Let's find the pressure at which the band gap of NaBr (rock salt) hits 4.55 eV, within 0.03 eV. We use FLEUR MaX-R8.1 with PBE for each run. The crystal structures were relaxed beforehand with r2SCAN, and these calculations start from those structures. Keep in mind that runs are possible only at 0, 1.5, 3 and 6 GPa, and at no other setting.

The first run is at 0 GPa, and it gives 4.22 eV.

Since the first run sat at one end of the range and its value was already too low, there is only one direction left to go. So we move to 1.5 GPa, which gives 4.40 eV.

The linear estimate from the last two runs is about 2.7 GPa. We take 3 GPa, the nearest setting we have, which gives 4.56 eV.

That is within the tolerance, and the search stops after three runs.